Using HSE06 in VASP, I calculate the electron affinity of 13 films that contain zirconium one at a time until one gives 3.14 eV within 0.09 eV. The calculations start from structures previously relaxed with PBEsol.

The band gap of each candidate is known from earlier calculations and is listed below.

| candidate | crystal structure | film | band gap (eV) |
|---|---|---|---|
| ZrTiO4(100) | I-4m2 | 7.8 Å | 4.65 |
| ZrHfO4(100) | P2_1 | 10.1 Å | 4.89 |
| ZrNF(110) | half-Heusler | 5.5 Å | 3.69 |
| ZrO2(001) | – | 8 Å, O at the surface | 5.52 |
| ZrInAgTe3(010) | P2_1/m | 8.2 Å | 1.13 |
| ThZrAg2P2O2(100) | – | 8 Å, Zr at the surface | 0.67 |
| ZrSO(001) | P2_13 | 11.4 Å | 2.95 |
| ZrHfS4(010) | P2_1/m | 7.5 Å | 1.94 |
| ZrGeTe(100) | P4/nmm | 11.6 Å | 0.17 |
| ZrGeO4(100) | I-4m2 | 7.6 Å | 4.47 |
| Zr5Ti5Se2O18(100) | – | 10 Å, Se at the surface | 3.47 |
| ZrHfSe4(100) | I-4m2 | 7.9 Å | 1.09 |
| ZrTiS4(010) | P2_1/m | 3.7 Å | 2.34 |

Earlier results for films that contain zirconium show that those with a larger band gap mostly have a smaller electron affinity. I used this to choose among the candidates.

Starting with ZrGeTe(100), I obtain an electron affinity of 4.08 eV. Since the value is above the target, I choose ZrHfS4(010), whose band gap is larger at 1.94 eV. Its result is 4.06 eV. The result is too high. I move to a larger band gap and try Zr5Ti5Se2O18(100) (3.47 eV), which gives 4.24 eV. Contrary to the rule of thumb, Zr5Ti5Se2O18(100) took the value further from the target. The band gap clearly does not decide everything, and I go on. To bring the value down, I pick ZrO2(001), with a larger band gap (5.52 eV), and get 2.65 eV. The last two results, joined by a straight line, suggest a band gap of about 4.89 eV. I take ZrHfO4(100) (4.89 eV) as the nearest candidate left and get 3.19 eV. So this crystal is the one I was looking for, found after five runs.